### Search among single layers for a target electron affinity

Among 13 single layers, one with an electron affinity of 2.50 eV, within 0.10 eV, was sought. Candidates were calculated one after another with HSE06 in VASP. The geometries came from an earlier relaxation with PBEsol. The table below records the band gap of each candidate, taken from earlier calculations.

| candidate | band gap (eV) |
|---|---|
| MnCl2 | 4.495 |
| Sc2CdSe4 | 2.076 |
| Zr8TeSe3S12 | 1.167 |
| Mg3BrCl5 | 7.043 |
| AsCl3 | 3.891 |
| GeSnC2 | 2.580 |
| Cs2O | 1.393 |
| Zr2Hf2Se5S3 | 1.255 |
| GaS | 3.385 |
| Na2ReIBr5 | 2.739 |
| GeS | 1.837 |
| ZrTiSn2Se8 | 1.028 |
| Zr2Sn2SeS7 | 1.030 |

Among single layers, a larger band gap had mostly gone with a smaller electron affinity in earlier results. The search used this as a guide, within single layers only.

The first calculation, for GeS, returned 2.94 eV.

The result lay above the target. The next candidate, GeSnC2, had a larger band gap (2.580 eV) and gave 2.50 eV.

The match was found here, after two runs.